### Search over strain along [100] under uniaxial stress for a target mean nearest-neighbour distance in FeCoNi2B4 (Pm)

The task is to find the strain along [100] under uniaxial stress at which the mean nearest-neighbour distance of FeCoNi2B4 (Pm) reaches 1.937 Å, within 0.002 Å, using PBEsol calculations in VASP. Only the settings -3, -1.5, 0, +1.5 and +3 % were available for the runs.

Starting at 0 %, the calculation gives 1.943 Å.

It is known that stretching a crystal usually moves its atoms apart. With the current value too high, this points to -3 %, and the result there is 1.919 Å.

Between -3 % and 0 % the value crosses the target. The next run, at -1.5 %, gives 1.933 Å.

The search ends without a match. Settings -1.5 % and 0 % are neighbours and their results bracket 1.937 Å, yet both fall outside the tolerance. Of the two, -1.5 % comes closest at 1.933 Å. Linear interpolation puts the target at about -0.9 %.